Search for a mean nearest-neighbour distance target among crystals that contain platinum

This section searches 10 crystals that contain platinum for a mean nearest-neighbour distance of 2.963 Å within 0.009 Å, calculating one candidate after another with r2SCAN+rVV10 in VASP 6.6.1. Known mean atomic mass of the candidates:

| candidate | structure | mean atomic mass (u) |
|---|---|---|
| HfPtSe4 | C2/m | 114.9 |
| TiPt2S6 | P-31m | 70.0 |
| TaPt2Se4S2 | P3m1 | 105.7 |
| PtSn3SeS7 | P3m1 | 71.2 |
| Ti4Ni3PtGe4 | P-43m | 71.1 |
| Ni7PtSi8 | Cm | 51.9 |
| CoPt | CsCl type | 127.0 |
| PtSe | P4_2/mmc | 137.0 |
| VPtS4 | P-3m1 | 62.4 |
| PtBi2 | I4/mmm | 204.3 |

Earlier results for crystals that contain platinum show that those with a higher mean atomic mass mostly have a larger mean nearest-neighbour distance. This guides the choice of the next candidate.

Run 1: VPtS4, 2.383 Å. The result falls short of the target. The next candidate has a higher mean atomic mass: PtBi2 (204.3 u), giving 2.964 Å. This is the crystal sought. The search is complete after two runs.